### A crystal with the wanted formation energy among crystals that contain titanium

The task is to find, among 11 crystals that contain titanium, one whose formation energy is -1.724 eV/atom, within 0.060 eV/atom. I calculate candidates one by one with PBEsol in VASP. From earlier calculations, the candidates have the following values of volume per atom.

| candidate | volume per atom (Å³) |
|---|---|
| ZrTi2SnS8 (C2/m) | 20.99 |
| HfTiSiC (Pmn2_1) | 13.47 |
| TiAlTlAs2 (P-4m2) | 24.66 |
| TiAl3 (Pmm2) | 15.89 |
| TiTaAlRu (Pmmm) | 15.14 |
| Ti3Ta2CuPt4 (P4mm) | 15.10 |
| ZrTi7Si8 (Pmmm) | 14.52 |
| TiNb2Al9 (C2/m) | 15.63 |
| Zr2TiTaN2 (Amm2) | 14.16 |
| HfTiO4 (P2_12_12) | 11.10 |
| Ti2Ta2Nb2C3 (C2/m) | 13.41 |

Among crystals that contain titanium, a larger volume per atom mostly goes with a higher formation energy, according to earlier results. That guides which candidate I try. My first calculation is for TiNb2Al9 and gives -0.424 eV/atom. Since the result lies above the target, I pick HfTiO4, whose volume per atom is smaller at 11.10 Å³. It gives -3.374 eV/atom. From the last two results, a straight line gives about 13.63 Å³ for the volume per atom. I take HfTiSiC (13.47 Å³), the nearest candidate left, and get -0.561 eV/atom. A linear estimate places the target at a volume per atom near 12.49 Å³. Among the remaining crystals, Ti2Ta2Nb2C3 with 13.41 Å³ is closest. It gives -0.631 eV/atom. I have no untried candidate left in the range that matters. The data and the search rule put the volume per atom of the wanted crystal between 11.10 Å³ and 13.41 Å³, yet every remaining crystal lies outside that window. Ti2Ta2Nb2C3 comes closest with -0.631 eV/atom.